Calculations with HSE06@PBE in GPAW are used to find the strain along [111] under uniaxial stress at which the band gap of AlAs (zinc blende) equals 1.88 eV within 0.01 eV. Geometries come from a prior relaxation with PBE. Only the settings -3, -2, -1 and 0 % are available for calculation, and no values in between can be run.

At 0 %, the first calculation gives 2.14 eV. The first run used the setting at one end of the range, and its result was too high. Only settings on one side remain, so the next run used −1 %, which gave 2.07 eV. A linear estimate puts the target at roughly −3.7 %, so the next run is at −3 %, the closest setting. It gives 1.88 eV. This is within the tolerance. The search is complete after three runs.